### Pressure required for a target lattice parameter a in HfTiO4 (I-4m2)

For HfTiO4 (I-4m2), the pressure that gives a lattice parameter a of 3.8649 Å within 0.0020 Å is determined with PBEsol, using VASP 6.6.1. The available settings are limited to 0, 3, 6 and 12 GPa.

At 0 GPa, a value of 3.8780 Å is obtained in the first run.

Because pressure usually shortens the lattice parameters, and the value so far is too high, the search was moved to 6 GPa. A value of 3.8553 Å was found.

A linear estimate from the last two runs places the target at about 3.5 GPa. The run is made at 3 GPa, the nearest available setting, and gives 3.8658 Å.

The result is close enough to 3.8649 Å, so the search is ended. In total, three runs were made.